Using SevenNet at the SevenNet-l3i5 level, we looked for a crystal among 12 crystals of the Cu3Au type whose maximum zone-centre phonon frequency without LO shift is 232.39 cm⁻¹, within 7.00 cm⁻¹, one calculation at a time. Earlier calculations give the volume per atom of each candidate:

```
candidate  volume per atom (Å³)
Cu3Pd                     12.83
ZnAu3                     17.23
SrSn3                     28.84
ZnCu3                     12.34
YPt3                      17.60
MnCu3                     12.57
Ni3Si                     10.69
GaFe3                     12.19
AlFe3                     12.13
MnAg3                     17.28
YSn3                      26.38
FePt3                     14.80
```

Among earlier results for crystals of the Cu3Au type, those with a larger volume per atom mostly have a lower maximum zone-centre phonon frequency without LO shift, which guides the choice here.

Starting with ZnCu3, we obtain 240.04 cm⁻¹.

The value is too high, so the next candidate, Cu3Pd, has a larger volume per atom (12.83 Å³). It yields 234.06 cm⁻¹.

That identifies the crystal sought, and no further candidates are needed.